To find a crystal among 15 crystals of space group Cm with a longitudinal speed of sound of 7.63 km/s (within 0.20 km/s), I calculated candidates one at a time using PBEsol in VASP.

The table below lists the mean nearest-neighbour distance of each candidate, as known from earlier calculations.

| candidate | mean nearest-neighbour distance (Å) |
|---|---|
| Na2HgSnSe3S | 2.612 |
| AlInB3N5 | 1.664 |
| Mg3Zn3Te2Se4 | 2.514 |
| Na2CdSnSe3S | 2.556 |
| Al2InSb2As | 2.570 |
| Ga3AlN4 | 1.919 |
| Cd4Te2SeS | 2.654 |
| Ga3InSbAs3 | 2.498 |
| Cd4TeSe3 | 2.660 |
| ZrHfGe2O8 | 1.865 |
| Ca2Mg3CdSb4 | 2.917 |
| Na2ZnSnSe3S | 2.545 |
| NaLi2TaSe3S | 2.436 |
| Al3GaSb3P | 2.519 |
| Zn3Al3As2PS3 | 2.341 |

The choice is guided by a trend seen in earlier results for crystals of space group Cm: a larger mean nearest-neighbour distance mostly goes with a lower longitudinal speed of sound. For Al3GaSb3P, the first candidate, the calculation gives 4.90 km/s. The value falls short, so the choice falls on Ga3AlN4, which has a smaller mean nearest-neighbour distance of 1.919 Å. It gives 7.89 km/s. Too high. Moving to a larger mean nearest-neighbour distance, the next candidate is Zn3Al3As2PS3 at 2.341 Å, giving 5.83 km/s. So the search ends without a match. Going by the results so far and the rule that guided the search, the crystal we want should have a mean nearest-neighbour distance between 1.919 Å and 2.341 Å, but none of the untried candidates lies in that window. The closest I got was Ga3AlN4, at 7.89 km/s.